# Thickness of a film with (110) faces required for a target band gap in PbS (rock salt)

This memo describes a search for the thickness of a film with (110) faces at which PbS (rock salt) has a band gap of 1.7 eV, within 0.1 eV. Each run is a calculation with PBEsol in Quantum ESPRESSO. Calculations can be run only at the following settings: 4.2, 8.3, 12.5 and 16.7 Å.

A first run at 8.3 Å gives 1.2 eV.

This is too low, and one run alone does not show which way to go, so a second run is made at 16.7 Å. It gives 0.8 eV.

The direction was wrong. A run on the other side, at 4.2 Å, gives 1.7 eV.

This is within the tolerance, so the search ends here after three runs.